For TiPt3Si4 (Pm), the biaxial strain in the (001) plane is adjusted until the volume per atom comes to 14.835 Å³, within 0.020 Å³. The volume per atom is calculated with PBEsol in CP2K. Runs are available only at -2.25, -1.5, -0.75 and 0 %.

Starting at 0 %, the calculation gives 15.156 Å³.

So far the result is too high. Because stretching a crystal usually gives it more volume, the search moved to -0.75 %. That run gave 15.050 Å³.

A linear estimate from the last two runs puts the target near -2.27 %. The closest setting is -2.25 %, which gives 14.844 Å³.

The target of 14.835 Å³ is reached within the tolerance. The search ends here after three runs.

The runs are summarized in the table below. They appear in the order in which they were carried out.

| strain (%) | volume per atom (Å³) |
|---|---|
| 0 | 15.156 |
| -0.75 | 15.050 |
| -2.25 | 14.844 |